### Lattice parameter a of Co3Ru2Si10 (R-3m) and the pressure required for a given value

The lattice parameter a of Co3Ru2Si10 (R-3m) is to be brought to 3.6924 Å, within 0.0030 Å, by adjusting the pressure. Each run is a PBEsol calculation in VASP. The available runs are limited to the settings 0, 2.5, 5 and 10 GPa.

The first calculation, at 0 GPa, yields 3.7559 Å. The value so far is too high. Since pressure usually shortens the lattice parameters, the next setting is 2.5 GPa, which gives 3.7379 Å. The straight line through the two most recent results meets the target at about 8.8 GPa. The nearest possible setting is 10 GPa, and it gives 3.6924 Å. The search concludes at 10 GPa, where the value of 3.6924 Å satisfies the target of 3.6924 Å, after three runs.